### Setting the mean nearest-neighbour distance of CdSe (wurtzite) by varying the pressure

The task is to find the pressure that brings the mean nearest-neighbour distance of CdSe (wurtzite) to 2.59 Å, within 0.01 Å. Each run is a calculation with rSCAN in GPAW. Runs are possible at 0, 1, 2 and 4 GPa, and at no other setting.

The first setting is 0 GPa. It gives 2.65 Å. The current value is too high. We recall that pressure usually brings the atoms closer together. This points to 2 GPa as the next setting, and the calculation gives 2.62 Å. A straight line through the last two runs reaches the target at about 4.0 GPa. The nearest available setting is 4 GPa. It gives 2.59 Å. The result is close enough to 2.59 Å. The search is complete after three runs.